### Finding a target density among crystals that contain tellurium

Which of 9 crystals that contain tellurium has a density of 6.32 g/cm³, within 0.07 g/cm³? The density is calculated for one candidate at a time, with PBE+D3 in CP2K.

The mean atomic mass of each candidate is already known:

<table>
<tr><th>candidate</th><th>structure</th><th>mean atomic mass (u)</th></tr>
<tr><td>NaTlSb2Te4</td><td>C2/m</td><td>122.7</td></tr>
<tr><td>Cd5Hg2TeS6</td><td>R3m</td><td>91.7</td></tr>
<tr><td>Zn6TeSe3S2</td><td>C2</td><td>68.4</td></tr>
<tr><td>ZnTe</td><td>P6_3mc</td><td>96.5</td></tr>
<tr><td>BiSbTe2</td><td>P3m1</td><td>146.5</td></tr>
<tr><td>In2TeSe</td><td>R3m</td><td>109.1</td></tr>
<tr><td>Zn4Te3Se</td><td>P-4m2</td><td>90.4</td></tr>
<tr><td>Bi3SbTe3Se2S</td><td>Cm</td><td>132.2</td></tr>
<tr><td>Zn4Te2SeS</td><td>Amm2</td><td>78.5</td></tr>
</table>

We can use a trend here. Earlier results for crystals that contain tellurium show that the density is mostly higher where the mean atomic mass is higher. This points to the next candidate.

Candidate one is Zn6TeSe3S2. Its calculated density is 5.03 g/cm³. This falls short. A higher mean atomic mass should help, so In2TeSe is tried. Its mean atomic mass is 109.1 u, its result 5.44 g/cm³. Below target, so the search turns to a higher mean atomic mass. Bi3SbTe3Se2S has 132.2 u and gives 7.05 g/cm³. Draw a straight line through the last two results. It reaches the target near a mean atomic mass of 121.7 u. The closest remaining candidate is NaTlSb2Te4 (122.7 u), which gives 6.23 g/cm³. After four runs, no match has turned up. The guiding rule, together with these results, places the wanted mean atomic mass between 122.7 u and 132.2 u. No candidate left to try lies inside that window. Of all the crystals computed, NaTlSb2Te4 came nearest, with 6.23 g/cm³.